# Tuning the work function of TiCoO3 (R-3) by thickness of a film with (0001) faces

We searched for the thickness of a film with (0001) faces that brought the work function of TiCoO3 (R-3) to 4.577 eV, to within 0.003 eV, using r2SCAN calculations in VASP. All crystal structures had been relaxed beforehand using PBEsol. Only a fixed set of settings was available for the simulations: 4.6, 9.2, 13.8 and 18.4 Å.

Starting at 13.8 Å, the calculation returned 4.584 eV.

Too high, and with only one point the direction was unknown. A second run at 4.6 Å gave 5.499 eV.

Moving away from the target prompted a turn to 18.4 Å, giving 4.577 eV.

With that, the target of 4.577 eV was met, and the search stopped.

Each run mentioned above is listed here in the order in which it was done.

```
thickness (Å),work function (eV)
13.8,4.584
4.6,5.499
18.4,4.577
```